**Screening crystals of space group P-3m1 for a specified volume per atom**

Which of 11 crystals of space group P-3m1 has a volume per atom of 19.90 Å³, within 0.40 Å³? The volume per atom is calculated with PET-MAD-S 1.6 in UPET, one candidate at a time.

For all candidates the mean atomic mass is known and listed below.

\begin{tabular}{lr}
\hline
candidate & mean atomic mass (u) \\
\hline
Ni6Cu2PdSn3 & 78.5 \\
CaZn2As2 & 64.1 \\
Al3Pt2 & 94.2 \\
Al2GaH9 & 11.1 \\
AlMoN2 & 37.7 \\
TaNb2C3 & 67.1 \\
Ga3Pt2 & 119.9 \\
Ag2PtF6 & 58.3 \\
In3Pt2 & 146.9 \\
Ba2MgBr6 & 86.5 \\
Zr2HfS6 & 61.5 \\
\hline
\end{tabular}

Earlier results for crystals of space group P-3m1 show that a higher mean atomic mass mostly goes with a larger volume per atom. This guides the choice of candidates.

Starting with Ga3Pt2 gives a volume per atom of 16.39 Å³. The value lies below the target, so In3Pt2 is chosen for its higher mean atomic mass, 146.9 u. It yields 20.12 Å³. That is close enough to the target, and this crystal is the one looked for.